This record asks which of 9 crystals with the rock-salt structure has a minimum direct gap of 3.915 eV, to within 0.200 eV. The minimum direct gap is calculated for one candidate at a time with PBE in FLEUR. All structures were relaxed with r2SCAN in an earlier step, and were not relaxed again for these calculations. The candidates and their previously known mean atomic mass are listed here.

| candidate | mean atomic mass (u) |
|---|---|
| PbTe | 167.4 |
| YN | 51.5 |
| KBr | 59.5 |
| NaCl | 29.2 |
| KF | 29.0 |
| NaBr | 51.4 |
| GeTe | 100.1 |
| CsCl | 84.2 |
| SrSe | 83.3 |

Earlier results for crystals with the rock-salt structure show that those with a higher mean atomic mass mostly have a smaller minimum direct gap, and this guided the choice of candidates.

A first calculation for GeTe returns 0.302 eV.

With the result too low, the next choice is KF, which has a lower mean atomic mass (29.0 u). The calculation gives 6.258 eV.

On a linear estimate the target corresponds to a mean atomic mass of about 57.0 u. Among those left, KBr lies closest with 59.5 u. Its result is 4.425 eV.

Draw a straight line through the last two results. It reaches the target near a mean atomic mass of 68.0 u. The closest remaining candidate is SrSe (83.3 u), and it gives 2.802 eV.

The search ended without a match. On the results gathered and the rule that guided the search, the wanted crystal should have a mean atomic mass between 59.5 u and 83.3 u, but none of the untried candidates falls in that range. The closest result was that of KBr, at 4.425 eV.